# Finding the biaxial strain in the (11-20) plane at which NaTaN2 (R-3m) reaches a target minimum direct gap

For NaTaN2 (R-3m), we look for the biaxial strain in the (11-20) plane that brings the minimum direct gap to 1.826 eV, within 0.009 eV. The runs are done with rev-vdW-DF2 in CP2K 2026.2. The geometries are those obtained by relaxing each crystal with r2SCAN. Runs can only be done at -2.4, -1.6, -0.8 and 0 %. Nothing in between is available.

We start at 0 % and obtain 2.016 eV. With the first run at an extreme setting giving too high a value, there was only one way to go, and −0.8 % was run next, giving 1.957 eV. A straight line through the last two runs reaches the target at about −2.58 %. The nearest available setting is −2.4 %, which gives 1.831 eV. The target of 1.826 eV is met within the tolerance, and the search finishes after three runs.